The aim here is to find the thickness of a film with (110) faces at which PbS (rock salt) has an ionisation energy of 4.865 eV, give or take 0.020 eV, using calculations with HSE06@PBE in GPAW 26.7.0. Each structure had first been relaxed with PBEsol, a separate method from that used for the calculations themselves. The calculations can only be run at a fixed set of settings, however: 4.2, 8.3, 12.5 and 16.7 Å.

A first calculation at 12.5 Å comes out at 4.902 eV. This is above the target, but one run alone cannot say in which direction to move. A second run at 4.2 Å gives 5.322 eV.

Since the result moved the wrong way, 16.7 Å, on the opposite side, comes next, with 4.851 eV. Close enough to the target of 4.865 eV, that result ends the search.